A screen of crystals with the rutile structure for a target maximum zone-centre phonon frequency without LO shift

Among 11 crystals with the rutile structure, one with a maximum zone-centre phonon frequency without LO shift of 324.5 cm⁻¹ is sought. The tolerance is 10.0 cm⁻¹. Calculations run one by one with MACE 0.3.16 and MACE-MPA-0. The volume per atom of every candidate is known from earlier calculations. It is listed below.

| candidate | volume per atom (Å³) |
|---|---|
| PbO2 | 14.87 |
| MnF2 | 13.94 |
| OsO2 | 10.87 |
| SiO2 | 8.12 |
| AuO2 | 12.27 |
| ZrO2 | 13.33 |
| VO2 | 10.34 |
| RuO2 | 10.97 |
| VF2 | 13.02 |
| SnO2 | 12.53 |
| SnS2 | 24.19 |

Among crystals with the rutile structure, a larger volume per atom mostly goes with a lower maximum zone-centre phonon frequency without LO shift. This rule comes from earlier results. It is used to pick the next candidate.

First, OsO2 is calculated. It gives 610.5 cm⁻¹.

The value is too high. The search moves to a larger volume per atom. For MnF2, with 13.94 Å³, the result is 363.6 cm⁻¹.

The linear estimate from the last two results is a volume per atom of roughly 14.43 Å³. PbO2, with 14.87 Å³, is the closest of those left, and its result is 600.2 cm⁻¹.

The result for PbO2 moved away from the target. This runs against the rule of thumb. So the volume per atom is not all that counts. The search goes on. Since the value lies above the target, the search picks SnS2, whose volume per atom of 24.19 Å³ is larger. It gives 323.9 cm⁻¹.

This result meets the target of 324.5 cm⁻¹. The search ends with this crystal.